### Screening crystals of space group R3m for a target maximum zone-centre phonon frequency without LO shift

One of 14 crystals of space group R3m is wanted whose maximum zone-centre phonon frequency without LO shift is 448 cm⁻¹ within 20 cm⁻¹. The maximum zone-centre phonon frequency without LO shift comes from PET-OMAD-S runs in UPET, one crystal per run. Earlier calculations give the following volumes per atom for the candidates.

```
candidate   volume per atom (Å³)
Al2Ga3AsN4                  13.2
LiCSN                       20.2
Ta4B3                       13.1
SiSn2Pb5                    36.7
NaYAsBr                     26.5
Al5In2P7                    21.8
Si7C3                       13.4
Ga5Sb2As2P                  24.4
ZnSnAsP                     23.6
YSc2Al2N5                   10.6
Ga3B2P5                     16.5
MgGeSbP                     26.3
Li2Cu                       13.8
NbWSiC                      13.3
```

Earlier results for crystals of space group R3m show that those with a larger volume per atom mostly have a lower maximum zone-centre phonon frequency without LO shift. This guides the choice of candidates.

Starting with LiCSN, the maximum zone-centre phonon frequency without LO shift comes out at 2178 cm⁻¹.

The value exceeds the target, so the next candidate has a larger volume per atom. SiSn2Pb5, at 36.7 Å³, gives 287 cm⁻¹.

The value falls short of the target, so the next candidate has a smaller volume per atom. NaYAsBr, at 26.5 Å³, gives 207 cm⁻¹.

With NaYAsBr the result moved the wrong way, which shows that the volume per atom does not account for everything. Since that is too low, ZnSnAsP, with a smaller volume per atom of 23.6 Å³, is next. Result: 316 cm⁻¹.

The linear estimate is a volume per atom of about 20.1 Å³. Of the remaining candidates, Al5In2P7 comes closest with 21.8 Å³, and it gives 454 cm⁻¹.

That is the crystal sought. Search complete after five runs.